Which pressure brings the density of Zn (hcp) to 7.692 g/cm³, within 0.070 g/cm³? Calculations with PBEsol, done in the unnamed plane-wave code, settle this. Runs are possible only at 0, 5, 10, 15 and 20 GPa.

First run at 5 GPa. Result: 8.066 g/cm³.
The value so far is too high. Since pressure raises the density, the next setting is 0 GPa. It gives 7.675 g/cm³.
This matches 7.692 g/cm³ within the tolerance. The search stops after two runs.